TiAlNi2 (Heusler): finding the biaxial strain in the (001) plane that gives a wanted mean nearest-neighbour distance

The aim here is to find the biaxial strain in the (001) plane at which TiAlNi2 (Heusler) has a mean nearest-neighbour distance of 2.511 Å, to within 0.001 Å. The runs were done with LDA in VASP 6.6.1. Calculations are available only at the following settings: -1.6, -0.8, 0, +0.8 and +1.6 %.

A first calculation at 0 % yields 2.500 Å. The value so far is too low. Since stretching a crystal usually moves its atoms apart, the next setting to try is +0.8 %, which gives 2.505 Å.

A straight line through the last two runs reaches the target at about +1.76 %. The nearest available setting is +1.6 %, which gives 2.511 Å. This is within the tolerance of the target, so the search stops here after three runs.